We sought the pressure at which the mean nearest-neighbour distance of Ti2CS (P6_3/mmc) reaches 2.2323 Å to within 0.0010 Å, using PBE calculations in Quantum ESPRESSO 7.5. Runs are available at 0, 2, 4 and 8 GPa and at no other settings.

The first calculation, at 8 GPa, gave 2.2188 Å. The value obtained so far was too low. Since pressure usually brings the atoms closer together, the next run used 2 GPa, which gave 2.2399 Å. From a linear estimate through the last two runs, the target should be reached at roughly 4.2 GPa. At 4 GPa, the closest accessible setting, the value was 2.2325 Å. The result is within the tolerance, and no further runs were needed. In total the search took three runs.